Using LDA in Quantum ESPRESSO 7.5, I compute the ionisation energy of one candidate after another among 9 sheets that contain lead until one is at 6.7 eV to within 0.1 eV. The band gap for every candidate is known from previous runs. Here they are:

```
candidate  band gap (eV)
TiPbBr6             1.43
PbI2                2.38
PbBrF               2.87
Pb2TeSe             0.65
TaVPbS6             0.49
PbIF                2.20
PbTe                1.07
MgPb2O3             2.68
PbF4                2.94
```

I go by a trend among sheets that contain lead: a larger band gap usually comes with a higher ionisation energy. I started with PbF4 and got 10.8 eV. To bring the value down I chose PbTe, whose band gap of 1.07 eV is smaller. Its result is 4.6 eV. The last two results point, along a straight line, to a band gap near 1.70 eV. I ran TiPbBr6, whose band gap is 1.43 eV, and got 6.8 eV. Close enough to 6.7 eV. This is the one.